This search goes through 15 crystals with the zinc-blende structure to find one with a minimum direct gap of 3.248 eV within 0.200 eV. The calculations use HSE03 in VASP 6.6.1, one crystal at a time. Before these calculations, all structures were relaxed with r2SCAN. The following table lists the candidates together with their known mean atomic mass.

```json
[
  {"candidate": "BAs", "mean atomic mass (u)": 42.87},
  {"candidate": "BN", "mean atomic mass (u)": 12.41},
  {"candidate": "BP", "mean atomic mass (u)": 20.89},
  {"candidate": "ZnS", "mean atomic mass (u)": 48.72},
  {"candidate": "CdS", "mean atomic mass (u)": 72.23},
  {"candidate": "CuI", "mean atomic mass (u)": 95.22},
  {"candidate": "ZnSe", "mean atomic mass (u)": 72.18},
  {"candidate": "CdTe", "mean atomic mass (u)": 120.00},
  {"candidate": "TiGe", "mean atomic mass (u)": 60.25},
  {"candidate": "ZrC", "mean atomic mass (u)": 51.62},
  {"candidate": "InSb", "mean atomic mass (u)": 118.29},
  {"candidate": "SnC", "mean atomic mass (u)": 65.36},
  {"candidate": "AgI", "mean atomic mass (u)": 117.39},
  {"candidate": "AuI", "mean atomic mass (u)": 161.94},
  {"candidate": "HgS", "mean atomic mass (u)": 116.33}
]
```

Earlier results for crystals with the zinc-blende structure show that those with a higher mean atomic mass mostly have a smaller minimum direct gap. This guides the choice of the next candidate. For ZrC, the first crystal calculated, the result is 0.794 eV. To bring the value up, we go to a lower mean atomic mass. The candidate BN, at 12.41 u, gives 10.322 eV. From a linear estimate through the last two results, the target lies near a mean atomic mass of 41.52 u. The closest remaining candidate is BAs, at 42.87 u, which gives 3.927 eV. A straight line through the last two results places the target at a mean atomic mass of about 46.10 u. The closest remaining candidate is ZnS (48.72 u), which gives 3.200 eV. This crystal therefore meets the requirement, which completes the search.